Search over biaxial strain in the (0001) plane for a target minimum direct gap in BN (P6_3/mmc)

Which biaxial strain in the (0001) plane gives BN (P6_3/mmc) a minimum direct gap of 4.464 eV, within 0.020 eV? Runs with rev-vdW-DF2 in VASP are used to find it. Runs are available only at -2.4, -1.2, 0, +1.2 and +2.4 %.

The first run, at 0 %, gives 4.556 eV.

This is above the target. A second run at -2.4 % is needed to see the trend. It gives 4.748 eV.

From a straight line through the last two runs, the target lies at about +1.1 %. At +1.2 %, the nearest setting, the result is 4.462 eV.

The target of 4.464 eV is reached within the tolerance. The search ends here after three runs.